Looking for a minimum direct gap of 0.80 eV within 0.04 eV among 11 crystals of space group R3m, calculating one candidate at a time with optB88-vdW in CP2K 2026.2. The crystal structures were relaxed beforehand with PBEsol.

We already have the mean atomic mass for all candidates, listed here:

```
candidate   mean atomic mass (u)
YGa2InN4                   49.90
YScGa2N4                   41.17
TiSiC2                     24.99
HfSiC2                     57.65
InGaZnO4                   44.85
ZrSiC2                     35.83
AlGa4As3P2                 59.26
Si4Sn                      46.21
GeSiC2                     31.18
Sc2GaIn2N5                 45.93
Al2SbAs                    62.66
```

Earlier results for crystals of space group R3m show that those with a higher mean atomic mass mostly have a smaller minimum direct gap, which helps pick the next candidate. We started with TiSiC2. Its minimum direct gap comes out at 1.39 eV. Since the value exceeds the target, the next candidate is ZrSiC2, whose mean atomic mass is higher at 35.83 u. Its result is 1.02 eV. The linear estimate points to a mean atomic mass of about 42.28 u. Closest among the rest is YScGa2N4, with 41.17 u. Result: 1.09 eV. Not what the rule of thumb predicted: YScGa2N4 is further off. Mean atomic mass isn't everything here. On to the next. Since the value exceeds the target, the next candidate is Sc2GaIn2N5, whose mean atomic mass is higher at 45.93 u. Its result is 1.48 eV. The result for Sc2GaIn2N5 goes against the guide, so there is more at play than mean atomic mass. We keep going. Since the value exceeds the target, the next candidate is AlGa4As3P2, whose mean atomic mass is higher at 59.26 u. Its result is 0.81 eV. So this crystal is the one the search was after. Done after five runs.